## Step by step: setting the mean nearest-neighbour distance of ZnPbS2 (R-3m) with the pressure

Here we search for the pressure that gives ZnPbS2 (R-3m) a mean nearest-neighbour distance of 2.6287 Å, to within 0.0030 Å. The calculations are done with PW91, using GPAW. To answer this, we work with a short list of settings: 0, 2, 4 and 6 GPa. No other settings can be used for the runs.

The first run, at 0 GPa, gives 2.6983 Å. Let us use what we know from physics. The current value is too high, and pressure usually brings the atoms closer together. That points us toward 4 GPa, and the calculation gives 2.6500 Å. If we draw a straight line through the last two results, it meets the target at roughly 5.8 GPa. We take the closest available setting, 6 GPa, and get 2.6296 Å. That result lies within the tolerance, and we can stop here. The search took three runs.